Looking through crystals that contain palladium for the required Fermi velocity

I have 10 crystals that contain palladium to choose from, and I want one with a Fermi velocity of 2.8 ×10⁵ m/s within 0.2 ×10⁵ m/s. I compute the Fermi velocity for one candidate at a time, with optB88-vdW in VASP 6.6.1. For the structures I used geometries previously relaxed with PBEsol.

For every candidate I already have the mean atomic mass, given in this table.

| candidate | structure | mean atomic mass (u) |
|---|---|---|
| In3Pd | I4/mmm | 113 |
| InCuPd2 | P-6m2 | 98 |
| PdPtW | Imm2 | 162 |
| NiPd | R-3m | 83 |
| CuPd2Sn | P-6m2 | 99 |
| CuPd2Sb | P-6m2 | 100 |
| CoPd | WC type | 83 |
| CoNi2Pd | P2/m | 71 |
| CuPd2Bi | P-6m2 | 121 |
| NiPd | CsCl type | 83 |

Among crystals that contain palladium, earlier results show that a higher mean atomic mass mostly goes with a higher Fermi velocity. I let this guide which candidate to try.

1. The first calculation, for CuPd2Bi, gives 6.7 ×10⁵ m/s.
2. Since the result is too high, I moved to NiPd (R-3m), whose mean atomic mass is lower at 83 u. The result is 2.9 ×10⁵ m/s.

This crystal meets the target of 2.8 ×10⁵ m/s, and I stopped the search here.